This search covers 10 crystals of the Cu3Au type and looks for a density of 9.92 g/cm³ within 0.40 g/cm³, using LDA as implemented in the unnamed code for one candidate after another. The candidates and their known mean atomic mass are listed in the table below.

\begin{tabular}{lr}
\hline
candidate & mean atomic mass (u) \\
\hline
TiPt3 & 158.3 \\
Pd3Sn & 109.5 \\
VPt3 & 159.0 \\
MnNi3 & 57.8 \\
TaPt3 & 191.5 \\
MnBe3 & 20.5 \\
FePt3 & 160.3 \\
MnPt3 & 160.0 \\
GaPt3 & 163.7 \\
Ni3Cu & 59.9 \\
\hline
\end{tabular}

Earlier results for crystals of the Cu3Au type show that those with a higher mean atomic mass mostly have a higher density. We use this to guide the choice among the candidates.

The first candidate is Pd3Sn. Its density comes out as 11.90 g/cm³.

To bring the value down we choose a lower mean atomic mass: Ni3Cu has 59.9 u and gives 9.74 g/cm³.

That is close enough to 9.92 g/cm³, and this crystal is the one we were after.